To see at which biaxial strain in the (001) plane GaCoCuSb (Pmc2_1) attains a strain normal to the plane of -1.536 %, within 0.300 %, we run a sequence of calculations with SevenNet-l3i5 in SevenNet 0.13.0. It is worth stating the constraint explicitly: the only settings available for runs are -2, -1, +1 and +2 %.

We begin at +2 % and obtain -3.157 %. The value so far is too low. Since a crystal that is stretched in a plane usually gets thinner across it, the next setting should lie on the side this indicates, and so we take -1 %, which gives 1.683 %. From a linear estimate based on the last two runs, the target should lie near +1.0 %. The run at +1 %, as close as the settings allow, gives -1.545 %. That meets the tolerance, and we can stop after three runs.

The table below lists every run described above, in the order in which they were made.

```
strain (%)  normal strain (%)
2                      -3.157
-1                      1.683
1                      -1.545
```